### Searching among films with (001) faces for a chosen electron affinity

Suppose we need a crystal with an electron affinity of 4.72 eV, within 0.07 eV, from a set of 12 films with (001) faces. Calculations with LDA in VASP are done for one candidate after another. These calculations start from structures previously relaxed with PBE.

We begin from the band gap of each candidate, known from earlier calculations and shown in the table below.

| candidate | crystal structure | film | band gap (eV) |
|---|---|---|---|
| Ca3Sn2Br10(001) | – | 11 Å, Sn at the surface | 2.80 |
| ScTaO4(001) | P2/c | 5.1 Å | 2.81 |
| WPbO4(001) | I4_1/a | 12.3 Å | 3.23 |
| BiSeCl(001) | Pnma | 11.7 Å | 1.53 |
| Ga2O3(001) | C2/m | 11.4 Å | 0.91 |
| La4Y2O9(001) | C2/m | 8.8 Å | 3.52 |
| ZrO2(001) | P2_1/c | 5.3 Å | 3.80 |
| CsAlBr4(001) | Pnma | 10.3 Å | 4.05 |
| SiGe2Sn(001) | C2/m | 7.1 Å, H-capped | 0.89 |
| HfO2(001) | Pbca | 15.3 Å | 3.53 |
| SiO2(001) | P4_12_12 | 7.1 Å | 3.42 |
| ZrHfO4(001) | P2_1/c | 5.4 Å | 3.38 |

Earlier results for films with (001) faces show that those with a larger band gap mostly have a smaller electron affinity. This guides the choice of the next candidate.

A first calculation for La4Y2O9(001) yields an electron affinity of 1.76 eV.

The value lies below the target, so the next candidate should have a smaller band gap. We choose Ga2O3(001) (0.91 eV) and obtain 6.24 eV.

The last two results, taken along a straight line, point to a band gap of about 1.80 eV. Among those left, BiSeCl(001) with 1.53 eV is nearest, and it gives 4.74 eV.

It matches the target of 4.72 eV, and the search stops with this crystal.